Here I looked for the biaxial strain in the (001) plane that gives Cd2SeS (P-4m2) a maximum zone-centre phonon frequency without LO shift of 233.1 cm⁻¹, allowing a deviation of 0.4 cm⁻¹. All runs used PBE in CP2K. Keep in mind that we can only run the calculations at -0.75, 0, +0.75 and +1.5 %, so the answer has to be one of those settings.

Starting at 0 %, the value is 236.3 cm⁻¹.

The value is too high, but a single run cannot show which way the setting should change. A second run at +0.75 % gives 232.9 cm⁻¹.

That is within the tolerance, so the search stops here.